### Search among crystals that contain arsenic for a given effective hole mass

Which of 14 crystals that contain arsenic comes to an effective hole mass of 0.10 mₑ, within 0.02 mₑ? Calculations with r2SCAN in VASP, made one candidate at a time, answer this. The minimum direct gap of each candidate is known from earlier calculations and is listed in the following table.

\begin{tabular}{lrr}
\hline
candidate & structure & minimum direct gap (eV) \\
\hline
KCa4AsO3 & P-6m2 & 1.93 \\
Al4SbAs3 & P3m1 & 1.03 \\
B3AsP2 & Cmc2\_1 & 1.50 \\
Al4As3P & R3m & 2.61 \\
Al2InAsP2 & P3m1 & 2.20 \\
BaMg2AsP & P4mm & 1.63 \\
In5AsP4 & I-4m2 & 0.81 \\
Ga2CuAsS2 & I-4m2 & 0.40 \\
In3BAs2P2 & Pmm2 & 0.30 \\
Al4Sb3As & Amm2 & 0.85 \\
Al3SbAs2 & I-4m2 & 1.60 \\
ScPdAs & half-Heusler & 0.86 \\
GaIn5As3P3 & Cm & 0.60 \\
AlGaIn3As3P2 & Cm & 0.89 \\
\hline
\end{tabular}

Earlier results for crystals that contain arsenic show that those with a larger minimum direct gap mostly have a larger effective hole mass, and I used this to guide the choice. A first calculation for In5AsP4 gave 0.14 mₑ. With the result too high, a smaller minimum direct gap was called for, and GaIn5As3P3 (0.60 eV) came next, giving 0.11 mₑ. Its value matches the target of 0.10 mₑ within the tolerance, so this is the crystal I was looking for.